Looking among 10 crystals that contain aluminium for a band gap of 0.9 eV within 0.1 eV. Band gap is calculated for one candidate at a time, with WC in Quantum ESPRESSO. All structures had been relaxed with r2SCAN before these calculations.

Mean atomic mass is known for all candidates and listed here:

```
candidate           mean atomic mass (u)
TaNb2Al7Cu2 (Cm)                    56.9
Al3Ga5N8 (P3m1)                     33.9
Al3NiPt (P3m1)                      66.9
Al3InAs4 (I-42m)                    61.9
Al3InSb4 (I-42m)                    85.4
Al3InP4 (I-42m)                     40.0
Al2In (CdI2 type)                   56.3
AlGaIn2Sb4 (R3m)                   101.7
LaAl2BiO6 (P4/mmm)                  49.8
AlGa2SbAs2 (P3m1)                   73.0
```

The choice is guided by earlier results for crystals that contain aluminium: where the mean atomic mass is higher, the band gap is mostly smaller. Start with LaAl2BiO6. Its band gap is 3.0 eV. To bring the result down, Al3InSb4 was tried, having a higher mean atomic mass of 85.4 u. It gives 0.8 eV. This crystal meets the target of 0.9 eV within tolerance. Search ends.